**Ni4Pt3SiGe3 (P3m1): finding the biaxial strain in the (0001) plane that gives a chosen mean nearest-neighbour distance**

At what biaxial strain in the (0001) plane does the mean nearest-neighbour distance of Ni4Pt3SiGe3 (P3m1) reach 2.4391 Å, within 0.0020 Å? Calculations with PBEsol in VASP answer this question. The available runs are limited to -0.8, 0, +0.8 and +1.6 %.

At 0 %, the calculation yields 2.4169 Å.

The value so far is too low. It is known that stretching a crystal usually moves its atoms apart. The next setting is therefore +1.6 %, on the side this points to. It gives 2.4383 Å.

This meets the target of 2.4391 Å within the tolerance. The search stops after two runs.